We want the thickness of a film with (001) faces that brings the band gap of TiO2 (I4_1/amd) to 1.640 eV, give or take 0.020 eV. Calculations with LDA, run in CP2K, are used to find it. These runs used structures relaxed previously with PBE. Runs can only be done at 4.9, 7.3, 9.7 and 12.1 Å. Nothing in between is available.

We begin at 7.3 Å, which gives 1.421 eV.

Too low so far. A second run at 9.7 Å is needed to see which way to move. Result: 1.321 eV.

Wrong direction. Going to the other side, at 4.9 Å, gives 1.632 eV.

That is near enough to 1.640 eV. Search finished after three runs.